The question for YSc (WC type) is at which strain along [0001] under uniaxial stress its volume per atom reaches 27.34 Å³, within 0.02 Å³. I am answering it with PBEsol calculations in GPAW. I can only run calculations at the following settings: -0.75, 0, +0.75 and +1.5 %.

My first calculation was at −0.75 %. The result is 27.21 Å³.

The value so far was too low. Since stretching a crystal usually gives it more volume, I moved to +0.75 %, on the side this points to, and obtained 27.45 Å³.

From a straight line through the two most recent points, the target should be near +0.06 %. Running at 0 %, the closest available setting, gives 27.33 Å³.

Since this is within the tolerance, no further runs were needed.